The question addressed is at which strain along [001] under uniaxial stress the volume per atom of Rb2CaMgF6 (Fm-3m) reaches 15.927 Å³, within 0.009 Å³. This is answered by PET-OMat-S calculations in UPET 0.3.1. The runs are limited to -1, -0.5, 0, +0.5 and +1 %, and no other settings can be calculated.

A first run was made at 0 %, giving 16.017 Å³.

Because stretching a crystal usually gives it more volume, a value that is too high indicates on which side the next setting should lie. The run is therefore made with -1 %. It gives 15.930 Å³.

The tolerance is met, so the search is ended here.